### Finding the right biaxial strain in the (010) plane for a chosen band gap in GaAlN2 (Cm)

At which biaxial strain in the (010) plane does the band gap of GaAlN2 (Cm) reach 2.90 eV, within 0.02 eV? Calculations with PBE in SIESTA 5.4.2 can answer this. Runs were possible at a fixed set of settings only. These were -2, -1, 0, +1 and +2 %.

The search begins at 0 %, with a result of 2.83 eV. The result is below the target. We need a second point to learn the direction. At +2 %, we get 2.52 eV.

Wrong direction. We switch to -1 % and get 2.91 eV. The value is within the tolerance. No further runs are needed. An interpolation between the runs puts the exact value of 2.90 eV at about -0.87 %.